The task was to find the biaxial strain in the (100) plane at which the density of Ti2NbCN2 (Amm2) reached 6.38 g/cm³, within 0.01 g/cm³. This was answered with calculations using PBEsol in SIESTA 5.4.2. Runs were limited to -1, -0.5, 0, +0.5 and +1 %, and the answer was sought among these settings only.

We started at 0 %, which gave 6.33 g/cm³.
So far the value had been too low. It is established that stretching a crystal usually lowers its density, so -1 % was chosen for the next run, and it gave 6.44 g/cm³.
A linear estimate from the last two runs put the target at about -0.45 %, so we ran at -0.5 %, the closest setting available. It gave 6.39 g/cm³.
With this result inside the tolerance, the search was complete after three runs.